## Determination of the pressure that gave YAlO3 (R32) the wanted density

Calculations with PBE in SIESTA 5.4.2 were run to find the pressure that brought the density of YAlO3 (R32) to 4.71 g/cm³ within 0.01 g/cm³. The available runs covered 0, 2, 4, 6 and 8 GPa, and nothing in between or beyond.

A first calculation at 0 GPa returned 4.65 g/cm³. Because pressure raises the density, and because the value so far was too low, the search continued with 2 GPa. This run gave 4.71 g/cm³. The run at 2 GPa gave 4.71 g/cm³, which met the target of 4.71 g/cm³. In total, two runs were needed.